This search covers 9 crystals of space group R3m that contain lead. The aim is a volume per atom of 21.98 Å³, within 0.70 Å³, calculated with MACE-MPA-0 in MACE 0.3.16, one crystal after another.

The mean atomic mass is already known for every candidate:

```json
[
  {"candidate": "CdPbTeS", "mean atomic mass (u)": 119.82},
  {"candidate": "Ga4SiPb", "mean atomic mass (u)": 85.70},
  {"candidate": "ZnPbSeS", "mean atomic mass (u)": 95.90},
  {"candidate": "TiSnPb2O6", "mean atomic mass (u)": 67.70},
  {"candidate": "HgPbTeS", "mean atomic mass (u)": 141.86},
  {"candidate": "ZnPbTeS", "mean atomic mass (u)": 108.06},
  {"candidate": "Si5Pb3", "mean atomic mass (u)": 95.25},
  {"candidate": "Si9Pb", "mean atomic mass (u)": 46.00},
  {"candidate": "SrTiSnPbO6", "mean atomic mass (u)": 55.74}
]
```

Among crystals of space group R3m that contain lead, a higher mean atomic mass mostly goes with a larger volume per atom, according to earlier results. The search uses this to pick candidates.

1. Starting candidate SrTiSnPbO6. Result: 13.17 Å³.
2. Below target, so a higher mean atomic mass is next: Si5Pb3 (95.25 u) gives 27.88 Å³.
3. Linear estimate: a mean atomic mass of about 79.40 u. Nearest remaining candidate: Ga4SiPb (85.70 u). Result: 22.00 Å³.

This crystal fits 21.98 Å³, so the search closes after three runs.